Problem: which of 8 crystals of three elements has a longitudinal speed of sound of 2.10 km/s, within 0.08 km/s? The longitudinal speed of sound is calculated with PBEsol in VASP, one candidate at a time. The volume per atom of each candidate is known from earlier calculations:

| candidate | volume per atom (Å³) |
|---|---|
| Al5BSb6 (P3m1) | 27.44 |
| LiCdN (P2_1/c) | 13.35 |
| CoNiPd (I4mm) | 11.90 |
| Ti2RuMo2 (I4/mmm) | 14.82 |
| AgGaS2 (I-42d) | 20.92 |
| Cs3KI4 (Pm-3m) | 53.38 |
| Al2CoNi (P4/mmm) | 11.53 |
| Cu3Pd3Sn2 (P-6m2) | 14.90 |

Earlier results for crystals of three elements show that those with a larger volume per atom mostly have a lower longitudinal speed of sound. This guides the choice of the next candidate.

1. The first candidate is CoNiPd, with a longitudinal speed of sound of 5.79 km/s.
2. Above the target: a larger volume per atom is needed, and Cs3KI4, at 53.38 Å³, gives 2.13 km/s.

That matches the target of 2.10 km/s, and the search stops after two runs.